### Finding the pressure that gives Ni3S4 (Fd-3m) its target mean nearest-neighbour distance

We want the pressure at which the mean nearest-neighbour distance of Ni3S4 (Fd-3m) comes to 2.137 Å, give or take 0.003 Å. Calculations with PBEsol in VASP should tell us. For this study, runs are limited to 0, 4, 8 and 12 GPa, with nothing in between.

Starting point: 0 GPa, which gives 2.180 Å. So far the result is too high. We know that pressure usually brings the atoms closer together, so that points to 8 GPa as the next setting. It gives 2.139 Å. That result is within the tolerance, which wraps up the search after two runs.